Candidates from a set of 12 films that contain yttrium are calculated in turn, with WC in SIESTA, until one has an ionisation energy within 0.1 eV of 2.6 eV. The geometries come from an earlier relaxation with PBE.

Earlier calculations provide the following band gap for the candidates.

| candidate | crystal structure | film | band gap (eV) |
|---|---|---|---|
| YAlGaN3(100) | P2_1 | 15.3 Å | 2.273 |
| Y2Si2SeO6(110) | – | 11 Å, Se at the surface | 3.887 |
| La2LuYO6(11-20) | P3m1 | 5.7 Å | 3.001 |
| YN(001) | rock salt | 4.9 Å | 0.528 |
| YSc3Al2In3N9(010) | – | 7 Å, Al at the surface | 0.753 |
| YAlO3(11-20) | R-3c | 5.3 Å | 4.096 |
| LaYO3(11-20) | P3m1 | 3.8 Å | 3.394 |
| Y2Si2O7(110) | – | 11 Å, O at the surface | 4.331 |
| La2YSc3In3N9(010) | – | 7 Å, La at the surface | 1.101 |
| Y2Si2SO6(110) | – | 11 Å, S at the surface | 4.175 |
| YScInN3(010) | – | 7 Å, Y at the surface | 1.140 |
| YSc3Ga2In3N9(010) | – | 7 Å, Ga at the surface | 0.345 |

In earlier results for films that contain yttrium, the band gap and the ionisation energy mostly rise together: a larger band gap comes with a higher ionisation energy. The search uses this.

The first candidate is La2LuYO6(11-20). Its ionisation energy comes out as 3.7 eV. The value lies above the target. Next comes YScInN3(010), which has a smaller band gap, namely 1.140 eV, and gives 3.8 eV. The result for YScInN3(010) moved away from the target, against the rule of thumb. The band gap is evidently not all that counts. The search continues. A value above the target calls for a smaller band gap. The choice is YN(001), whose band gap is 0.528 eV, and its result is 2.7 eV. The search is complete. This crystal is the one that was looked for.